## Finding the pressure that gives CoNiMo2P2 (P-62m) a chosen volume per atom

We seek the pressure at which CoNiMo2P2 (P-62m) has a volume per atom of 12.086 Å³, to within 0.010 Å³, and determine it with PBE calculations in VASP. For this question the available settings are 0, 1.5, 3, 4.5 and 6 GPa, and the answer must be drawn from among them.

We begin at 4.5 GPa and obtain 12.060 Å³.
It helps here to recall that pressure lowers the volume per atom. The value obtained so far is too low, so the next run uses 3 GPa, on the side this indicates, and yields 12.129 Å³.
No available setting reaches 12.086 Å³ within the tolerance. The target lies between the results for the neighbouring settings 3 GPa and 4.5 GPa, but neither result is close enough. The closer of the two is 4.5 GPa, with 12.060 Å³. A straight line between the two results reaches the target at about 3.9 GPa.